The aim is a density of 8.474 g/cm³, within 0.200 g/cm³, among 13 crystals that contain aluminium. Each candidate gets its own LDA calculation in SIESTA.

Known mean atomic mass for all candidates:

| candidate | structure | mean atomic mass (u) |
|---|---|---|
| Al2Ga2SbN3 | Cm | 45 |
| Al3NiPt | P3m1 | 67 |
| Al3GaPb2O8 | P1 | 50 |
| TiCrAlC | P-3m1 | 35 |
| Sc2AlN3 | P-3m1 | 26 |
| Al3NiPtRu | P4mm | 73 |
| Al2Ni | P-62m | 38 |
| Al3Ga2InN6 | Pm | 35 |
| AlP | zinc blende | 29 |
| Nb6AlSn | Pm-3 | 88 |
| Al2Co5Cu | P3m1 | 52 |
| TaAlPb2O6 | P4/mmm | 72 |
| TaAlS4 | P-6m2 | 56 |

Within crystals that contain aluminium, earlier results mostly pair a higher mean atomic mass with a higher density. The selection follows this.

Al2Co5Cu is calculated first and gives 7.846 g/cm³. Too low. Next is TaAlS4, which has a higher mean atomic mass (56 u), giving 5.419 g/cm³. Moving on, since the result for TaAlS4 went away from the target and does not fit the tendency. The mean atomic mass does not settle everything. With the value too low, Nb6AlSn comes next for its higher mean atomic mass of 88 u, and it gives 8.410 g/cm³. That matches the target within tolerance, and the search ends with this crystal.